Searching crystals of space group Cmcm for a given volume per atom

Question: which of 15 crystals of space group Cmcm has a volume per atom of 18.274 Å³, within 0.600 Å³? We calculate the volume per atom with r2SCAN in VASP 6.6.1, one candidate at a time.

The table lists the known mean atomic mass of each candidate.

```json
[
  {"candidate": "V2B3", "mean atomic mass (u)": 26.9},
  {"candidate": "LaPt", "mean atomic mass (u)": 167.0},
  {"candidate": "MnSO4", "mean atomic mass (u)": 25.2},
  {"candidate": "ZrAl", "mean atomic mass (u)": 59.1},
  {"candidate": "Ga", "mean atomic mass (u)": 69.7},
  {"candidate": "MgAg", "mean atomic mass (u)": 66.1},
  {"candidate": "LaCN2F", "mean atomic mass (u)": 39.6},
  {"candidate": "VGa", "mean atomic mass (u)": 60.3},
  {"candidate": "Cu", "mean atomic mass (u)": 63.5},
  {"candidate": "BiCN2F", "mean atomic mass (u)": 53.6},
  {"candidate": "CaRhO3", "mean atomic mass (u)": 38.2},
  {"candidate": "Si", "mean atomic mass (u)": 28.1},
  {"candidate": "K2SeOF4", "mean atomic mass (u)": 31.1},
  {"candidate": "Ta3Ru", "mean atomic mass (u)": 161.0},
  {"candidate": "CsLuCdSe3", "mean atomic mass (u)": 109.5}
]
```

For crystals of space group Cmcm, earlier results point one way: a higher mean atomic mass mostly comes with a larger volume per atom. The choice of candidate follows this.

MnSO4 first. Its volume per atom is 12.009 Å³. The value falls short. A higher mean atomic mass should help, so Ga, at 69.7 u. It gives 18.072 Å³. This crystal meets the condition, and the search ends here.